The question was at which biaxial strain in its plane the band gap of Ga3Se2S (single layer) would reach 2.310 eV, within 0.050 eV. Calculations with PBE in GPAW were used to answer it. Only the settings -1.5, 0, +1.5 and +3 % were open to calculation.

A first run was made at 0 %. It gave 1.958 eV. As the result lay below the target and the direction was not yet known, a second run was made at -1.5 %. This gave 2.281 eV. With 2.281 eV at -1.5 %, the target was met, and no further runs were needed. The search had taken two runs.